## Setting the volume per atom of AlIn3Sb3As (Pm) by strain along [010] under uniaxial stress

The target is a volume per atom of 33.054 Å³ for AlIn3Sb3As (Pm), within 0.020 Å³. To find the strain along [010] under uniaxial stress that gives it, runs with MACE-MPA-0 in MACE were made. For this search, the permitted settings are 0, +1.2, +2.4 and +3.6 % and no others.

The search begins at +2.4 %, which gives 32.920 Å³.
It is known that stretching a crystal usually gives it more volume. As the current value is too low, the next setting is +3.6 %, and it gives 33.050 Å³.
Since the result falls within the tolerance of the target, the search ends.